Task: find the pressure at which NbN (rock salt) has a mean nearest-neighbour distance of 2.1649 Å (tolerance 0.0010 Å). Method: PET-OMAD-S, in UPET 0.3.1. Only the settings 0, 4, 8 and 12 GPa are available for calculation.

Run 1 (0 GPa): 2.1896 Å. Result so far: too high. Known relation: pressure usually brings the atoms closer together. Next setting accordingly: 8 GPa. Value: 2.1734 Å. By a straight line through the last two points, the target lies at about 12.2 GPa. Next run at 12 GPa, the nearest possible setting, gives 2.1649 Å. The target is 2.1649 Å, and this result is within the tolerance. Total: three runs.